Matching a target effective hole mass among crystals that contain germanium

The question was which of 13 crystals that contain germanium had an effective hole mass of 0.31 mₑ, within 0.05 mₑ. The effective hole mass was calculated for one candidate at a time with r2SCAN in VASP.

Earlier calculations had given the band gap for each candidate, listed in the table below.

\begin{tabular}{lr}
\hline
candidate & band gap (eV) \\
\hline
SiGeS2O2 (C2) & 3.143 \\
SiGeS3O (P1) & 3.178 \\
ZnGeAsP (I2\_12\_12\_1) & 1.187 \\
ZrSiGe2O6 (Amm2) & 2.979 \\
Si3GeO8 (P2) & 5.142 \\
ZrHf2GeO8 (Pm) & 4.317 \\
GeC (zinc blende) & 1.895 \\
RbGeI3 (R3m) & 1.029 \\
Ge2TeS (Cm) & 0.429 \\
SiGeSn2Se4S4 (C2) & 2.191 \\
Li2GeS3 (Cmc2\_1) & 2.827 \\
Hf2GeN4 (P-3m1) & 0.798 \\
SiGe3O8 (P2/m) & 3.072 \\
\hline
\end{tabular}

The search was guided by a trend seen earlier for crystals that contain germanium: where the band gap was larger, the effective hole mass was mostly larger as well. Li2GeS3 was calculated first. Its effective hole mass was 0.72 mₑ. The result was too high, so a crystal with a smaller band gap was taken next: GeC, whose band gap is 1.895 eV. It gave 0.33 mₑ. With this result the crystal sought was found, and no further candidates were calculated.